# Looking through crystals that contain phosphorus for a given elastic constant C13

Among 12 crystals that contain phosphorus, which one has an elastic constant C13 of 58.37 GPa to within 2.00 GPa? We calculate the elastic constant C13 with PET-OMAD-S in UPET, taking one candidate at a time. We begin from the volume per atom of the candidates, taken from earlier calculations and given in the table that follows.

| candidate | structure | volume per atom (Å³) |
|---|---|---|
| In5AsP2N2 | I-4m2 | 21.503 |
| In3BP4 | R3m | 21.842 |
| YCuAsP | P4/nmm | 17.184 |
| AlIn4P5 | I-4 | 24.286 |
| AlWPC | P3m1 | 15.254 |
| Al3Ga2BP6 | P3m1 | 18.842 |
| Al2InSbP2 | P3m1 | 24.369 |
| AlBP2 | R3m | 15.778 |
| Sr2PI | R-3m | 33.271 |
| Ba2PCl | R-3m | 34.190 |
| Al2InP3 | I-4m2 | 21.975 |
| MgHfP2 | R-3m | 18.309 |

We know from earlier results that, within crystals that contain phosphorus, a larger volume per atom usually comes with a lower elastic constant C13, and we let this guide the choice.

We begin with Ba2PCl, whose elastic constant C13 comes out at 20.11 GPa. Too low. Following the rule of thumb, we move to a smaller volume per atom and calculate Al2InP3 (21.975 Å³), which gives 59.98 GPa. With this value inside the tolerance, the search is complete after two runs, and this crystal is the one sought.